# Search over biaxial strain in the (100) plane for a chosen volume per atom of BiI (C2/m)

At which biaxial strain in the (100) plane does the volume per atom of BiI (C2/m) come to 40.990 Å³, within 0.040 Å³? The search answers this with r2SCAN+D3(BJ) calculations in VASP. Calculations are available only at -0.5, 0, +0.5 and +1 %.

At 0 %, the first run gives 40.883 Å³. A result that is too low calls for a change of setting. The change is chosen because stretching a crystal usually gives it more volume. +0.5 % is taken next. It yields 41.077 Å³. The target is 40.990 Å³. It lies between the results of 0 % and +0.5 %, which are next to each other. Neither is close enough. The best available setting is +0.5 %, giving 41.077 Å³. Interpolating between the two gives about +0.28 %.